The aim is to identify the shear strain between [0001] and [1-100] for which NaCrSe2 (R-3m) exhibits a mean nearest-neighbour distance of 2.6263 Å within 0.0020 Å. The calculations employ PBEsol as implemented in VASP 6.6.1. Calculations could be carried out only at 0, +1.5, +3 and +4.5 %.

A first calculation is made at +3 %, giving 2.6132 Å.
This value is too low, and since a single run does not indicate the direction of change, a second run is made at +4.5 %. It gives 2.6012 Å.
The straight line through the preceding two runs meets the target at roughly +1.4 %. At the nearest available setting, +1.5 %, the result is 2.6251 Å.
This value lies within the tolerance, and the search therefore ends after three runs.